## Setting the band gap of BN (zinc blende) through the choice of biaxial strain in the (110) plane

The task is to find the biaxial strain in the (110) plane that puts the band gap of BN (zinc blende) at 9.5 eV, with a tolerance of 0.1 eV. We calculate with GFN1-xTB, using tblite 0.8.0. The available settings are 0, +1, +2 and +3 %. There are no runs at any other setting.

At +2 %, the result is 9.1 eV. Too low, and one run alone gives no direction. At +1 % the result is 9.5 eV. That is close enough to 9.5 eV, within the tolerance, so the search ends after two runs.